I looked for a crystal among 13 crystals of space group Imm2 with a minimum direct gap of 3.715 eV within 0.100 eV, calculating one candidate at a time with HSE06 in the unnamed plane-wave code. The crystal structures had been relaxed with PBEsol before these calculations.

The mean atomic mass of each candidate is already known and is listed below.

```
candidate   mean atomic mass (u)
YSc2In2N5                     48
AlGa2N3                       35
Zn2CdO3                       49
Ga2InAs3                      80
Al3In2P5                      47
SiGeSnCO8                     30
KYPdO3                        47
MgZn2O3                       34
Zn2SnO3                       50
TiSiGeSnO8                    33
ScAlInAs3                     69
SiGeSnPbO8                    46
Ga2InN3                       49
```

Among crystals of space group Imm2, a higher mean atomic mass has mostly gone with a smaller minimum direct gap in earlier results. That guided the choice here.

For KYPdO3, the first candidate, the result is 2.669 eV.

The result is below the target, so I took TiSiGeSnO8, with a lower mean atomic mass of 33 u. It gives 3.780 eV.

So this crystal is the one that was wanted, and no further candidates need to be checked.